We search 11 crystals that contain zinc for a transverse speed of sound of 2.85 km/s, within 0.07 km/s, running SevenNet-0+D3(BJ) in SevenNet on a single candidate at each step.

Earlier calculations give the mean nearest-neighbour distance of each candidate, as listed below.

| candidate | mean nearest-neighbour distance (Å) |
|---|---|
| Zn4TeSeS2 (P3m1) | 2.40 |
| ZnSnO3 (C2/m) | 1.99 |
| Zn2GeSnO6 (C2/m) | 1.93 |
| Mg2Zn3Cd2S7 (R3m) | 2.38 |
| ZnCdSiGeO6 (R3) | 1.88 |
| ZnAl2SiAs4 (I-42m) | 2.40 |
| Zn2CdHgTe2Se2 (Cmm2) | 2.58 |
| ZnBe2Cd3S6 (P1) | 2.23 |
| ZnSnN2 (P2_1/c) | 2.04 |
| ZnCdTe2 (Cm) | 2.69 |
| Zn5HgSe2S4 (Cm) | 2.38 |

The search draws on earlier results for crystals that contain zinc, which show that a larger mean nearest-neighbour distance mostly comes with a lower transverse speed of sound.

We start with Zn2GeSnO6, which gives 3.23 km/s.

To bring the result down toward the target, we choose a larger mean nearest-neighbour distance: ZnSnO3 with 1.99 Å, giving 3.06 km/s.

The last two results suggest, by a linear estimate, a mean nearest-neighbour distance of about 2.06 Å, so the next candidate is ZnSnN2 (2.04 Å). Its result is 2.82 km/s.

This crystal is the one the search looks for, so the search ends here.